Among 15 crystals of space group Fm-3m, which one reaches an elastic constant C11 of 39.13 GPa within 7.00 GPa? The elastic constant C11 is calculated for a single candidate at a time, using r2SCAN in GPAW 26.7.0. Earlier calculations provide the volume per atom of every candidate. We collect them in the following table.

```
candidate	volume per atom (Å³)
Cs3Bi	51.523
Rb2PtCl6	27.289
LiPd7	14.706
Li3Pb	18.636
Cu7W	12.363
AlCu3	12.142
K3Bi	39.272
Cs2PtCl6	30.288
LiAg7	17.024
Li3In	18.458
Rb2PbCl6	29.985
AlAg3	16.749
Li6MnCl8	18.250
Cs2SnI6	46.156
Rb2SnCl6	28.990
```

Earlier results for crystals of space group Fm-3m show that those with a larger volume per atom mostly have a lower elastic constant C11, and we use this to guide the choice.

For the first candidate, Cs3Bi, the calculation gives 12.37 GPa. That is too low, so next comes a crystal with a smaller volume per atom: Cs2SnI6, whose volume per atom is 46.156 Å³. It gives 14.88 GPa. To bring the result up, we choose K3Bi, whose volume per atom is smaller at 39.272 Å³. The calculation gives 17.72 GPa. The value is too low. Cs2PtCl6 has a smaller volume per atom, namely 30.288 Å³, so it comes next, giving 20.91 GPa. The result is below the target, so we pick a crystal with a smaller volume per atom. Rb2PtCl6, at 27.289 Å³, gives 26.37 GPa. A straight line through the last two results puts the target at a volume per atom of about 20.280 Å³. Of the candidates left, Li3Pb comes nearest (18.636 Å³), and it gives 36.22 GPa. This is the crystal we were looking for, and the search ends here.